**Search for the biaxial strain in the (010) plane that gives Ge2SiN4 (P2_1/m) a target density**

The biaxial strain in the (010) plane is to be found at which Ge2SiN4 (P2_1/m) has a density of 4.657 g/cm³, within 0.008 g/cm³. Calculations are done with PBE in GPAW. Runs can be performed at the following settings only: -2.4, -1.6, -0.8 and 0 %.

The search begins at 0 %, which gives 4.493 g/cm³. So far the result is too low. It is known that stretching a crystal usually lowers its density. The next setting was therefore -0.8 %, which gave 4.549 g/cm³. A straight line through the two latest results meets the target at about -2.34 %. The setting -2.4 % is taken as nearest and gives 4.659 g/cm³. This is within the tolerance of the target, and the search ends.